## Search for the pressure that gives BaSrSeO (P4/mmm) the wanted minimum direct gap

The aim is to find the pressure at which BaSrSeO (P4/mmm) has a minimum direct gap of 1.557 eV (within 0.007 eV), using PBEsol calculations carried out with GPAW. Runs are restricted to 0, 2, 4 and 6 GPa.

A value of 1.600 eV is obtained in the first run, at 2 GPa. With the result too high and no direction yet known, a second calculation at 0 GPa gives 1.634 eV. Next, 4 GPa is chosen as the available setting nearest to 4.5 GPa, where a straight line through the last two results meets the target. It gives 1.555 eV. Since this is within the tolerance, no further runs are needed, and the search is complete after three runs.